To determine the share of Se replaced by Te at which GaInSe2 (I4/mcm) attains a density of 5.76 g/cm³, within 0.03 g/cm³, a series of PET-OMAD-S calculations was carried out in UPET. Only the settings 0, 25, 50, 75 and 100 % can be examined, as the runs are restricted to these values.

The first calculation, at 100 %, gives 6.42 g/cm³.

With the first run placed at one end of the range of settings and its result too high, the remaining candidates all lay on one side, and the following run, at 50 %, gave 6.08 g/cm³.

A linear estimate based on the two most recent runs places the target near 3 %, so the next calculation is made at 0 %, the closest available setting. It yields 5.78 g/cm³.

This is close enough to the target of 5.76 g/cm³, and the search ended after three runs.

The following table gathers all of the runs described above, arranged in the order in which they were made.

| share replaced (%) | density (g/cm³) |
|---|---|
| 100 | 6.42 |
| 50 | 6.08 |
| 0 | 5.78 |